Goal: a density of 6.636 g/cm³ for TiCu (P4/nmm), within 0.010 g/cm³, by adjusting the biaxial strain in the (110) plane. All runs use SevenNet-0 in SevenNet. The available settings are -3.6, -2.4, -1.2 and 0 %. I cannot run the calculation at any other value.

The first run, at 0 %, gives 6.431 g/cm³. At this point the result was too low. It is known that stretching a crystal usually lowers its density, so the next run used -1.2 % and gave 6.498 g/cm³. A linear estimate from the last two runs puts the target near -3.7 %, so I run at -3.6 %, the closest setting available. It gives 6.629 g/cm³. The search is complete after three runs, as the result falls within the tolerance.